The aim was to find the strain along [110] under uniaxial stress for which the mean nearest-neighbour distance of Zn2GaAgSe4 (I-42m) equals 2.4627 Å within 0.0005 Å. All runs used HSE06 in the unnamed code. Calculations are available only at the following settings: -2.4, -1.2, 0, +1.2 and +2.4 %.

At +2.4 %, the calculation gives 2.4649 Å. It is known that stretching a crystal usually moves its atoms apart. As the value so far was too high, the search moved to 0 %, where the result was 2.4624 Å. The tolerance is thus satisfied, and the search terminates after two runs. By interpolation, the setting that would give exactly 2.4627 Å is estimated at about +0.29 %.